This search looks for the strain along [1-100] under uniaxial stress that brings the volume per atom of Ti (hcp) to 18.33 Å³. A deviation of up to 0.01 Å³ is accepted. All runs use GFN1-xTB in tblite. The set of possible settings was limited to 0, +0.5, +1 and +1.5 %.

A first calculation at +1 % returns 18.36 Å³. The value obtained so far is too high. Since stretching a crystal usually gives it more volume, the search moves to 0 %. This run gives 18.30 Å³.

A straight line through the last two runs reaches the target at about +0.50 %. The nearest available setting is +0.5 %. It gives 18.33 Å³. This is close enough to the target value of 18.33 Å³. The search therefore ends.